Calculations in CP2K 2026.2 with PBE give the band gap of one candidate at a time. The search covers 14 crystals of space group Imm2. The target is 2.43 eV, within 0.10 eV. The geometry was not relaxed here. That step used PBEsol beforehand.

Each candidate comes with a known mean atomic mass:

| candidate | mean atomic mass (u) |
|---|---|
| Al2In3Sb5 | 101 |
| Al2In3P5 | 55 |
| Al2InP3 | 44 |
| MgZrAl2O6 | 27 |
| TiTaNbN3 | 61 |
| Nb6AsP5 | 66 |
| GaIn2As3 | 87 |
| AlIn2SbP2 | 73 |
| Mg2Zn2SiGeO8 | 29 |
| Al2In3As5 | 77 |
| YScGaN3 | 41 |
| CsTlP2S6 | 59 |
| KYCrO3 | 38 |
| PtRu3 | 125 |

The choice is guided by earlier results. In crystals of space group Imm2, a higher mean atomic mass mostly comes with a smaller band gap.

1. We start with MgZrAl2O6. The result is 3.58 eV.
2. The value is above the target. Next is Al2In3P5, with a higher mean atomic mass of 55 u. It gives 1.50 eV.
3. By a straight line through the last two points, the target needs a mean atomic mass near 42 u. YScGaN3 is closest, at 41 u, and gives 0.94 eV.
4. YScGaN3 did not follow the trend. Its result lies further from the target. Clearly mean atomic mass is only part of the picture. The search goes on. Since the value is too low, we try Mg2Zn2SiGeO8. Its mean atomic mass of 29 u is lower. The result is 2.49 eV.

Close enough. This is the crystal with a result near 2.43 eV, and no more candidates are needed.